We search 10 crystals of two elements for one with a maximum zone-centre phonon frequency without LO shift of 668.6 cm⁻¹, within 20.0 cm⁻¹, computing candidates one by one with CHGNet 0.3.0 in the chgnet package. The table below lists the volume per atom for each candidate, as known from earlier calculations.

| candidate | volume per atom (Å³) |
|---|---|
| NiAs (NiAs type) | 14.37 |
| LaIn3 (Cu3Au type) | 27.55 |
| NbC (rock salt) | 11.44 |
| MoP (WC type) | 14.59 |
| Be12Pt (I4/mmm) | 8.43 |
| PrHg2 (P6/mmm) | 26.48 |
| Mo2C (Pbcn) | 12.61 |
| AlRu (CsCl type) | 13.48 |
| NiW (P4/mmm) | 13.23 |
| LaS (rock salt) | 25.37 |

Among crystals of two elements, a larger volume per atom has mostly gone with a lower maximum zone-centre phonon frequency without LO shift in earlier results, and the search uses this as a guide.

Starting from LaIn3, the calculated maximum zone-centre phonon frequency without LO shift is 71.1 cm⁻¹.

The value lies below the target. Next is Be12Pt, whose volume per atom of 8.43 Å³ is smaller, and it gives 669.6 cm⁻¹.

This crystal is the one sought, so the search ends after two runs.